Using VASP with PBEsol, I looked for the biaxial strain in its plane at which the minimum direct gap of ScSbTe2Se (single layer) came to 0.947 eV, allowing a deviation of 0.005 eV. Only the settings -2.4, -1.2, 0, +1.2 and +2.4 % were available for runs, so I could not check anything in between.

The starting point was 0 %, and the run there gave 0.883 eV. The value was below the target, but a single run gave no direction, so I tried +2.4 % as well. That gave 0.846 eV. That moved away from the target, so I went to the other side, to −1.2 %, which gave 0.912 eV. Drawing a straight line through the last two results put the target at roughly −3.1 %, so I ran the closest available setting, −2.4 %. It gave 0.946 eV. That matched the target of 0.947 eV within the tolerance, so I stopped.